### Which of the crystals of three elements has the wanted density?

Here the question was which of 12 crystals of three elements reaches a density of 9.431 g/cm³, to within 0.200 g/cm³. The candidates were done one after another with SG4 in VASP 6.6.1. Before starting, we already had the mean atomic mass for all candidates, given in the following table.

```
candidate	structure	mean atomic mass (u)
B2SbAs	R3m	54.58
Bi3As5Te6	Pm	126.22
LaTaO4	Cmc2_1	63.98
MgHfN2	I4_1/amd	57.70
Sn3PbTe4	Pm-3m	134.22
MgBe7C4	P-43m	11.29
VGaO2	R-3m	38.17
Zn2GeO4	I-42d	38.20
AlCuPd2	Pmma	75.84
BiSbSe3	C2/m	113.53
HfCdN2	I4_1/amd	79.73
AlInIr6	P4/mmm	161.89
```

A helpful pattern from earlier work on crystals of three elements is that those with a higher mean atomic mass mostly have a higher density. We can use that to decide which candidate to try.

Starting with MgBe7C4, the calculated density is 2.503 g/cm³. Since the value falls short, the next candidate is HfCdN2, whose mean atomic mass of 79.73 u is higher. The result is 10.618 g/cm³. A straight line through the last two results puts the target at a mean atomic mass of about 69.72 u. Of the crystals left, LaTaO4 comes nearest (63.98 u), and it gives 7.867 g/cm³. A linear estimate from the last two runs gives a mean atomic mass of roughly 72.93 u. The nearest crystal still available is AlCuPd2 (75.84 u), with a result of 9.366 g/cm³. That is close enough to 9.431 g/cm³, so the search stops with this crystal.